Calculations with PBEsol in the unnamed code are used to locate the pressure at which WSnO5 (I4mm) has a change in volume per atom of -4.703 %, within 0.900 %. Calculations are available only at 5, 10, 15 and 20 GPa.

The first run, at 15 GPa, gives -14.126 %. The value falls short of the target, but one run alone does not reveal the direction to go. A second run at 10 GPa gives -8.718 %. A straight line through the last two runs reaches the target at about 6.3 GPa. The nearest available setting is 5 GPa, which gives -4.303 %. The result is close enough to -4.703 % to lie within the tolerance, so the search stops here.